Among 14 single layers, the search is for a crystal with an electron affinity of 3.8 eV, allowing 0.1 eV. Each candidate's electron affinity is computed in turn with PBEsol in GPAW 26.7.0. The atomic positions and cell shapes come from a prior relaxation at the PBE+D3(BJ) level. Previous calculations have established the band gap of all the candidates, which are summarised in the table below.

```
candidate,band gap (eV)
LiHf2CuSe5,0.311
YIO,3.466
PtSnSe4,0.761
BiSbTe3,0.775
ZrHfS4,1.010
BaSnF4,4.156
InTe,1.551
Pt2Se3S,0.180
SnO,2.957
WMoSe2S2,1.723
HfS3,0.934
BiSbTeSe2,0.852
Hf2Se3S,0.389
In2Te5,1.036
```

Earlier results for single layers show that those with a larger band gap mostly have a smaller electron affinity, and this guides the choice among the candidates. Calculated first, BaSnF4 has an electron affinity of 1.5 eV. Since the value is too low, the next candidate should have a smaller band gap. WMoSe2S2, with 1.723 eV, gives 3.8 eV. With this value close to 3.8 eV, the search has found its crystal after two runs.